At which share of Ni replaced by Pd does Ni3C (R-3c) have a density of 9.693 g/cm³? We accept a deviation of 0.100 g/cm³. The calculations use PBEsol in the unnamed code. The available settings are 0, 16.7, 50, 83.3 and 100 %. No other values can be used.

The first run is at 16.7 %. It gives 8.729 g/cm³.

Too low. With only one run, the direction is unknown. So we try 50 % next and get 9.641 g/cm³. We are close enough to 9.693 g/cm³ now, so we stop. In total we made two runs.